### Candidates for a given mean nearest-neighbour distance among crystals of three elements

The question addressed is which of 11 crystals of three elements has a mean nearest-neighbour distance of 1.751 Å, within 0.040 Å. The mean nearest-neighbour distance is calculated one candidate at a time with PBE in VASP.

The table below lists the known mean atomic mass of each candidate.

```
candidate  structure  mean atomic mass (u)
GaAl3As4       P-4m2                  56.3
Si5Sn2C3          Cm                  41.4
Gd3TiC         Pm-3m                 106.3
CuAgAu2       P4/mmm                 141.3
LaNbSe4       I4_1/a                  91.3
VAsO4           Cmcm                  31.6
TiTaN2           P-6                  64.2
TiAlMo6         Pm-3                  81.3
NaBS2         Pmc2_1                  24.5
Ag3PO4          C2/c                  52.3
Mn2AuPd         Pmmm                 103.3
```

For crystals of three elements, it is known from earlier results that a higher mean atomic mass mostly goes with a larger mean nearest-neighbour distance. Candidates are chosen with this in mind.

A first calculation was made for Gd3TiC, giving 2.711 Å. That is too high, so the next candidate should have a lower mean atomic mass: VAsO4, with a mean atomic mass of 31.6 u. It gives 1.764 Å. The result matches the target, 1.751 Å, and this crystal is accepted. The search is completed after two runs.